At which pressure does the minimum direct gap of SnO (Pmn2_1) equal 1.706 eV, within 0.020 eV? The question is answered by LDA calculations in GPAW with local orbitals. The structures used here had been relaxed previously with a separate method, rVV10. No settings other than 0, 1, 2 and 3 GPa are accessible to calculation.

The search begins at 0 GPa, where the result is 2.034 eV. At the limit of the range the value obtained was higher than required. The search therefore moves inward to 1 GPa, for which the calculation gives 1.893 eV.

A linear estimate from the last two runs places the target near 2.3 GPa. The closest available setting is 2 GPa, which gives 1.789 eV. A straight line through the last two runs reaches the target at about 2.8 GPa. The nearest available setting, 3 GPa, gives 1.701 eV. This result lies within the tolerance, and the search ended.